The question here is at which biaxial strain in the (0001) plane the strain normal to the plane of MgSiN2 (R3m) reaches −1.0 %, within 0.1 %. We'll answer it with rSCAN calculations in VASP. The runs are limited to -3, -1.5, +1.5 and +3 %, with nothing in between.

Starting at −3 %, we get 1.0 %.

We know that a crystal that is stretched in a plane usually gets thinner across it. With the current value too high, the sensible next step is +1.5 %, and that gives −0.5 %.

From a straight line through the last two runs, the target should be around +3.0 %. We run at +3 %, the nearest available setting, and get −1.0 %.

That lands inside the tolerance around the target of −1.0 %, so we stop.